## Searching films with (11-20) faces for a given ionisation energy

We want to find, among 8 films with (11-20) faces, one with an ionisation energy of 5.748 eV (within 0.070 eV). Each candidate is calculated in turn using vdW-DF-cx in SIESTA 5.4.2.

The table below lists the band gap of each candidate, as known from earlier calculations.

| candidate | crystal structure | film | band gap (eV) |
|---|---|---|---|
| GaInTe2(11-20) | R-3m | 4.3 Å | 0.664 |
| InCuO2(11-20) | R3m | 3.5 Å | 0.637 |
| SrCd2SbP(11-20) | P3m1 | 9.0 Å | 0.567 |
| LiCl(11-20) | wurtzite | 7.9 Å | 5.955 |
| Al2CuAgO4(11-20) | P-6m2 | 4.4 Å | 1.010 |
| InGaZnO4(11-20) | R3m | 4.9 Å | 1.021 |
| KCaCO3F(11-20) | P-6m2 | 7.7 Å | 4.215 |
| LiAgCl2(11-20) | R3m | 4.0 Å | 3.506 |

Among films with (11-20) faces, the earlier results show a trend: a larger band gap mostly comes with a higher ionisation energy. This tells us where to look. Starting with LiCl(11-20), the calculated ionisation energy is 7.495 eV. That is too high, so the next candidate should have a smaller band gap: LiAgCl2(11-20), with 3.506 eV. It gives 6.523 eV. Drawing a straight line through the last two points, the target corresponds to a band gap near 1.553 eV. The nearest remaining crystal is InGaZnO4(11-20) (1.021 eV), which gives 5.741 eV. That is within tolerance, so this crystal is the answer to the search.